This entry tracks the search for the pressure that brings the mean nearest-neighbour distance of VNi3 (I4/mmm) to 2.4184 Å, within 0.0008 Å, using LDA calculations in CP2K. The available runs cover 0, 1.5, 3, 4.5 and 6 GPa, and nothing in between or beyond.

Starting at 0 GPa, we get 2.4356 Å. So far the result is too high. We know that pressure usually brings the atoms closer together, so the search moves to 3 GPa. That run gives 2.4269 Å. A straight line through the last two runs reaches the target at about 5.9 GPa. The nearest available setting is 6 GPa, which gives 2.4189 Å. That is within the tolerance, so the search stops here.